At which biaxial strain in the (100) plane does the minimum direct gap of Mo4Te2SeS5 (Cm) reach 0.78 eV, within 0.01 eV? This is determined here through PBE calculations in GPAW 26.7.0. The geometries were not optimised in these runs but taken from relaxations performed with rev-vdW-DF2. Only the settings -1.5, -0.75, 0, +0.75 and +1.5 % are accessible to the calculations.

Starting at 0 %, the value obtained is 0.70 eV.
Being too low, the result calls for a second run to establish the direction. At +1.5 %, the value is 0.55 eV.
From the last two runs, a linear estimate puts the target at approximately -0.80 %. The nearest setting that can be used is -0.75 %, which gives 0.78 eV.
This lies within the tolerance, and the search ends here.